## The ionisation energy of GaAs (zinc blende) as we varied the thickness of a film with (110) faces

What we set out to find was the thickness of a film with (110) faces that brought the ionisation energy of GaAs (zinc blende) to 5.086 eV within 0.008 eV, using LDA calculations in CP2K 2026.2. The structures we used had already been relaxed with PBE, a different method from the one used here. Only the settings 6.1, 10.2, 14.2 and 18.3 Å are admissible for the calculations.

Our first try was at 10.2 Å, which came out at 4.983 eV. The value so far was too low. One point could not tell us the direction, so a second run at 18.3 Å was needed, and it gave 4.938 eV. That was the wrong way. The next run was at 6.1 Å, on the opposite side, and came out at 5.091 eV. This result was close enough to the target of 5.086 eV, and the search ended after three runs.